**Screening crystals of space group P2_1/m for a chosen value of the Debye temperature**

Which of 11 crystals of space group P2_1/m has a Debye temperature of 64 K, within 10 K, is settled here by calculating the candidates one after another with PET-OMat-S in UPET. Listed in the following table is the volume per atom of each candidate, as obtained in earlier calculations.

| candidate | volume per atom (Å³) |
|---|---|
| ZrHfSiGe | 18.074 |
| Ni4SiGe3 | 13.266 |
| NiRuGe2 | 14.458 |
| Ag3PbP7 | 22.001 |
| CoPdB2 | 9.229 |
| Ti2Ni2PtSi | 14.033 |
| Nb2CrMoN2 | 12.026 |
| CoPtB2 | 9.399 |
| CoNiB2 | 7.910 |
| AlBiS3 | 24.040 |
| TlGeI3 | 42.216 |

Earlier results for crystals of space group P2_1/m show that those with a larger volume per atom mostly have a lower Debye temperature. This guides the choice among the candidates. For NiRuGe2, the first candidate, the Debye temperature comes out as 348 K. The result is too high, so the next candidate should have a larger volume per atom: AlBiS3, at 24.040 Å³, which gives 258 K. Too high a result points to a larger volume per atom, and TlGeI3, at 42.216 Å³, is calculated next, yielding 69 K. This crystal is therefore the one that was sought.